Among 13 films that contain silicon, we seek a crystal whose electron affinity equals 1.3 eV to within 0.1 eV. Candidates are calculated one after the other with LDA, using SIESTA. The structures used here are those obtained earlier by relaxation with PBEsol.

Earlier calculations provide the band gap for all candidates. These values are collected below.

\begin{tabular}{lrrr}
\hline
candidate & crystal structure & film & band gap (eV) \\
\hline
Al4SiO8(001) & C2/m & 7.4 Å & 2.3 \\
Si3Ge2Sn(100) & Imm2 & 8.0 Å, H-capped & 0.9 \\
SiGeN2O(010) & Cc & 5.6 Å & 2.1 \\
Si2GeSn(11-20) & P3m1 & 8.1 Å, H-capped & 1.4 \\
Si5Ge4C(11-20) & R3m & 3.8 Å & 0.6 \\
SiC(10-10) & P6\_3mc & 5.3 Å, H-capped & 3.1 \\
CsKSiF6(110) & F-43m & 9.1 Å & 6.8 \\
MgSiO3(001) & C2/m & 16.5 Å & 2.7 \\
MgSiP2(010) & Pna2\_1 & 8.1 Å & 1.5 \\
In2Si2O7(110) & C2/m & 15.6 Å & 2.1 \\
Si3N4(0001) & P6\_3/m & 5.8 Å & 2.3 \\
Si3Ge2C(11-20) & P3m1 & 3.6 Å & 0.5 \\
MgSiN2(110) & – & 10 Å, Mg at the surface & 2.7 \\
\hline
\end{tabular}

For films that contain silicon, previous calculations indicate that the electron affinity is mostly smaller where the band gap is larger. The candidates are selected on this basis.

The first calculation, for SiGeN2O(010), yields an electron affinity of 4.5 eV. This is too high, so a crystal with a larger band gap is taken next: CsKSiF6(110), with a band gap of 6.8 eV. It gives 1.3 eV. With this result the search among the crystals is complete, after two runs.